One candidate at a time, calculations with r2SCAN+SOC in the unnamed plane-wave code determine the band gap until one of 11 crystals with the wurtzite structure gives 5.736 eV within 0.100 eV.

Each candidate comes with a known mean atomic mass, given below.

\begin{tabular}{lr}
\hline
candidate & mean atomic mass (u) \\
\hline
WN & 98.92 \\
CdTe & 120.00 \\
BN & 12.41 \\
InSb & 118.29 \\
GaN & 41.87 \\
CdSe & 95.69 \\
GeC & 42.32 \\
CdS & 72.23 \\
TaN & 97.48 \\
LaN & 76.46 \\
GeSn & 95.67 \\
\hline
\end{tabular}

For crystals with the wurtzite structure, earlier results link a higher mean atomic mass to a smaller band gap in most cases. The choice of the next candidate follows this trend.

The first candidate is GeC. Its band gap is 2.690 eV. The result falls short of the target. The search moves to a lower mean atomic mass and takes BN (12.41 u), which gives 5.745 eV. The search ends here, after two runs, with this crystal as the answer.